Goal: find the strain along [0001] under uniaxial stress at which the volume per atom of LaAlO3 (R-3c) reaches 10.79 Å³, within 0.01 Å³. We run PBEsol calculations in VASP. We can run the calculations only at 0, +1, +2 and +3 %.

The run at +1 % gives 10.86 Å³.

The current value is too high. Because stretching a crystal usually gives it more volume, the search continues with 0 % and gets 10.79 Å³.

The result falls within the tolerance, and the search ends.